Our aim is a minimum direct gap of 3.44 eV for Ta2O5 (C2/c), within 0.01 eV, by choosing the biaxial strain in the (001) plane. We find the right setting through PBEsol calculations done with the unnamed plane-wave code. Calculations can be run only at the settings -1.5, -1, -0.5 and 0 %.

Our starting point is 0 %. There the result is 3.35 eV.

Since the first run sat at an extreme setting and gave too low a value, only one direction is left to search. The next run used −0.5 %. It gave 3.40 eV.

Fitting a straight line to the last two points, we expect the target at roughly −0.90 %. The closest available choice, −1 %, yields 3.44 eV.

Since this falls within the tolerance, the search ends after three runs.